Setting pressure so that Ca2Zn3O5 (Immm) has the wanted minimum direct gap

Search over pressure for Ca2Zn3O5 (Immm): the minimum direct gap should come to 1.143 eV within 0.020 eV. Calculations: PBEsol, SIESTA. Calculations can be done at 0, 4, 8 and 16 GPa only.

At 16 GPa the calculation gives 0.965 eV. With the first run at one end of the range and its value too low, there is only one direction left to search. 4 GPa comes next and yields 1.220 eV. Drawing a straight line through the last two results gives about 7.6 GPa. 8 GPa is the nearest setting and yields 1.132 eV. This is within the tolerance, so the search ends.